We have been determining, by calculation with r2SCAN in VASP, which pressure gives Cs2TiCl6 (Fm-3m) a minimum direct gap of 2.539 eV to within 0.004 eV. Our runs are restricted to 0, 2, 4 and 6 GPa, which means any answer must come from among these points.

We began at 0 GPa and obtained 2.607 eV.

Since the first result was too high and had come from a setting at the edge of the range, every remaining candidate lay on a single side of it. The search moved to 4 GPa, and this run gave 2.537 eV.

That is close enough to the target of 2.539 eV, and no further runs were needed.

By interpolation between the runs, exactly 2.539 eV corresponds to a setting of about 3.89 GPa.